A density of 5.044 g/cm³, within 0.100 g/cm³, is the target for a search among 14 crystals of space group R3m. Each candidate is calculated in turn with SevenNet-l3i5+D3(BJ) in SevenNet 0.13.0. Known values of mean atomic mass for all candidates are given in the following table.

| candidate | mean atomic mass (u) |
|---|---|
| CsLiTaNbO6 | 50.97 |
| BiSb3Te6 | 133.99 |
| ZnCdTeSe | 96.09 |
| InGaZnO4 | 44.85 |
| BiSb3S6 | 76.66 |
| InBPN | 42.65 |
| RbLiIBr | 74.80 |
| HgZnTe2 | 130.29 |
| Al2CS | 24.51 |
| BiSb3Se6 | 104.81 |
| As2Te2Se | 96.80 |
| ZrHfN2Cl2 | 61.44 |
| MgCd7O8 | 58.70 |
| InBiPCl | 97.56 |

Among crystals of space group R3m, a higher mean atomic mass has mostly gone with a higher density in earlier results. The choice of candidate is guided by this.

For BiSb3Te6, the first candidate, a density of 6.970 g/cm³ is obtained. As the last value lies above the target, BiSb3S6, with a lower mean atomic mass of 76.66 u, follows. It yields 5.415 g/cm³. From a straight line through the two most recent points, a mean atomic mass of about 62.98 u is expected to meet the target. Among those left, ZrHfN2Cl2 (61.44 u) is nearest, and its result is 5.969 g/cm³. The result for ZrHfN2Cl2 moved away from the target, against the rule of thumb, so the mean atomic mass is not all that counts. The search is continued. A lower mean atomic mass is sought because the last value is too high. The candidate InBPN (42.65 u) is taken and gives 5.074 g/cm³. This crystal is therefore the one sought, and the search ends after four runs.